Search over biaxial strain in its plane for a set mean nearest-neighbour distance of InGe2SbS5 (single layer)

The question is which biaxial strain in its plane brings the mean nearest-neighbour distance of InGe2SbS5 (single layer) to 2.7039 Å, within 0.0020 Å. Calculations with PBE in the unnamed plane-wave code answer it. Runs are possible only at 0, +1.2, +2.4 and +3.6 %.

Run one is at 0 %. It gives 2.6653 Å.

So far the result is too low. Since stretching a crystal usually moves its atoms apart, the next setting is +1.2 %. It gave 2.6776 Å.

Fitting a straight line to the last two points puts the target at about +3.8 %. The run at +3.6 %, the nearest option, gives 2.7031 Å.

This matches the target within the tolerance. The search ends here.

The table lists every run described above, in the order made.

| strain (%) | mean nearest-neighbour distance (Å) |
|---|---|
| 0 | 2.6653 |
| 1.2 | 2.6776 |
| 3.6 | 2.7031 |